Selecting from films that contain gold on the basis of net spin moment per atom

Among 8 films that contain gold, we seek one with a net spin moment per atom of 1.2 μB to within 0.1 μB, calculating the net spin moment per atom with PBE in the unnamed plane-wave code for one candidate at a time. The mean nearest-neighbour distance of each candidate, known from earlier calculations, is listed below.

| candidate | crystal structure | film | mean nearest-neighbour distance (Å) |
|---|---|---|---|
| NiAu(10-10) | R-3m | 4.1 Å | 2.509 |
| CuAuPtRu(110) | Pmm2 | 9.0 Å | 2.591 |
| Ni2Cu3Au(001) | – | 13 Å, Ni at the surface | 2.555 |
| CoCuAuPt(110) | Pmm2 | 6.7 Å | 2.603 |
| KEuAl2Au2(010) | Cm | 7.3 Å | 2.802 |
| TiZn2Ni2Au(110) | P4mm | 8.4 Å | 2.507 |
| CoAu(110) | P4/mmm | 7.8 Å | 2.575 |
| Ni2AgAu(010) | C2/m | 8.3 Å | 2.548 |

For films that contain gold, earlier data suggest that the net spin moment per atom is mostly larger where the mean nearest-neighbour distance is larger, which is used to direct the search.

For the first candidate, NiAu(10-10), the calculated net spin moment per atom is 0.4 μB.

The result is below the target, so CoCuAuPt(110), with a larger mean nearest-neighbour distance of 2.603 Å, is calculated next and gives 0.6 μB.

Since the result lies below the target, the next candidate should have a larger mean nearest-neighbour distance. The choice is KEuAl2Au2(010) (2.802 Å), giving 1.2 μB.

This crystal thus satisfies the target, and the search ends after three runs in total.